## Setting the band gap of Ba2TiSnO6 (P4/mmm) by way of the biaxial strain in the (110) plane

At which biaxial strain in the (110) plane does the band gap of Ba2TiSnO6 (P4/mmm) reach 1.864 eV, within 0.003 eV? Calculations with PBE in CP2K should answer this. The geometries used here had been relaxed with PBEsol first. Calculations can be done at -1, -0.5, 0, +0.5 and +1 % and at no other setting.

We start at 0 % and get 1.855 eV.

That falls short of the target. A second run at +0.5 % should show the direction, and it gives 1.837 eV.

The result moved away from the target, so we go to the other side, at -0.5 %, and get 1.870 eV.

The search ends without a match. The target of 1.864 eV falls between the results for -0.5 % and 0 %, two neighbouring settings, and neither result is close enough. -0.5 % comes nearest with 1.870 eV. Interpolating linearly puts the target at about -0.30 %.